The minimum direct gap of Ba2HfTiO6 (P4/mmm) should reach 2.523 eV, within 0.008 eV. The pressure needed for this is found from PBE calculations in CP2K. The crystal structures were relaxed with PBEsol beforehand. Calculations are available only at the following settings: 0, 3, 6 and 12 GPa.

The search begins at 12 GPa, with a result of 2.591 eV. A value that is too high at an extreme setting leaves one direction open. The search moves to 3 GPa, which gives 2.480 eV.

A linear estimate from the last two runs points to about 6.5 GPa. The closest setting available is 6 GPa, which gives 2.520 eV. With this value inside the tolerance, the search is complete after three runs.